Here the goal is a minimum direct gap of 3.148 eV for AlB3N4 (Pmm2), within 0.010 eV, and the setting to vary is pressure. All runs use vdW-DF2 in SIESTA. For the structures themselves, a prior relaxation with rev-vdW-DF2 was used. Runs were only possible at 0, 1.5, 3, 4.5 and 6 GPa, so the answer is limited to those points.

Starting at 6 GPa, the result is 3.192 eV. With the first run at the end of the range already too high, the search could only move one way. Running 3 GPa gave 3.151 eV. With that, the target is met within tolerance and no further runs are needed.